# Picking one of the films that contain indium by its surface energy

The task is to find, among 10 films that contain indium, a crystal whose surface energy is 0.35 J/m² within 0.06 J/m². The calculations use PBE in Quantum ESPRESSO 7.5. They are done one candidate at a time.

The following table lists the mean nearest-neighbour distance of the candidates. All values come from earlier calculations.

| candidate | crystal structure | film | mean nearest-neighbour distance (Å) |
|---|---|---|---|
| Al3GaIn2N6(10-10) | P31m | 14.8 Å | 1.93 |
| Ga2In3P5(100) | I-4m2 | 4.1 Å | 2.41 |
| In2SeS(100) | Pmn2_1 | 4.1 Å | 2.56 |
| InAlN2(100) | Pna2_1 | 11.5 Å | 1.92 |
| In2Se3(100) | Imm2 | 8.3 Å | 2.56 |
| YIn2N3(10-10) | P-3m1 | 11.8 Å | 2.26 |
| Al2GaInP4(010) | Cm | 9.9 Å | 2.38 |
| InSb(110) | zinc blende | 14.1 Å | 2.86 |
| YInN2(11-20) | R-3m | 6.9 Å | 2.22 |
| In5As3P2(11-20) | R3m | 4.3 Å | 2.56 |

Earlier results for films that contain indium show a trend. Those with a larger mean nearest-neighbour distance mostly have a lower surface energy. We use this to guide the choice.

1. We calculate YIn2N3(10-10) first. Its surface energy is 2.15 J/m².
2. Above the target, so we move to a larger mean nearest-neighbour distance. InSb(110) (2.86 Å) yields 0.36 J/m².

That crystal meets the target of 0.35 J/m². The search ends after two runs.